Among 14 crystals of three elements, we looked for a Young's modulus of 328.0 GPa to within 10.0 GPa, calculating one candidate at a time with MACE-MPA-0+D3(BJ) in MACE 0.3.16. The mean nearest-neighbour distance of each candidate was already known from earlier calculations and is listed below.

\begin{tabular}{lrr}
\hline
candidate & structure & mean nearest-neighbour distance (Å) \\
\hline
NaLiS2 & P-6m2 & 2.427 \\
La2AsN & Fd-3m & 2.775 \\
HfSiO4 & Pmn2\_1 & 1.860 \\
Sc5InN6 & C2/m & 2.224 \\
NaLiS2 & P-3m1 & 2.427 \\
NaNbO3 & R-3 & 2.000 \\
YSc2N3 & Immm & 2.263 \\
AlInP2 & P-4m2 & 2.423 \\
Zr3GeO8 & C2/m & 1.996 \\
MgTiO3 & R3c & 1.893 \\
AlHO2 & Pmn2\_1 & 1.361 \\
Cd2PbI6 & R3m & 3.081 \\
Ga4AsP3 & Amm2 & 2.369 \\
Lu4SO5 & C2 & 2.191 \\
\hline
\end{tabular}

Earlier results for crystals of three elements showed that those with a larger mean nearest-neighbour distance mostly have a lower Young's modulus. This guided the choice of candidates. First calculated was La2AsN, with a Young's modulus of 97.7 GPa. The result fell short of the target, so we went to NaNbO3, whose mean nearest-neighbour distance of 2.000 Å is smaller. It gave 99.6 GPa. Since the result was too low, we chose AlHO2, with a smaller mean nearest-neighbour distance (1.361 Å). Its result was 323.2 GPa. The result was within the tolerance, and the search ended with this crystal.